**NbN (NiAs type): locating a target Drude plasma energy as a function of biaxial strain in the (0001) plane**

For NbN (NiAs type), the biaxial strain in the (0001) plane yielding a Drude plasma energy of 3.29 eV to within 0.02 eV is sought. r2SCAN calculations with the unnamed code are used for this purpose. No settings other than -1, 0, +1 and +2 % were available for the calculations.

The search is started at 0 %, where 3.10 eV is obtained.

A value below the target is obtained, so a second point is required to establish the trend. At -1 %, 2.99 eV results.

A straight line through the last two runs reaches the target at about +1.7 %. The nearest available setting, +2 %, gives 3.30 eV.

The target of 3.29 eV is thus met within the tolerance, and no further runs were required.